### Biaxial strain in the (0001) plane as a control parameter for the mean nearest-neighbour distance of ZnSiN2 (P3m1)

The biaxial strain in the (0001) plane at which the mean nearest-neighbour distance of ZnSiN2 (P3m1) reaches 1.798 Å, within 0.001 Å, was determined from AM05 calculations performed with Quantum ESPRESSO. The available settings are restricted to -1.2, 0, +1.2 and +2.4 %.

The first calculation, performed at 0 %, yielded 1.781 Å.

The value obtained so far was too low. Since stretching a crystal usually moves its atoms apart, the search moved to +2.4 %, which gave 1.798 Å.

This is within the tolerance, and the search was therefore ended.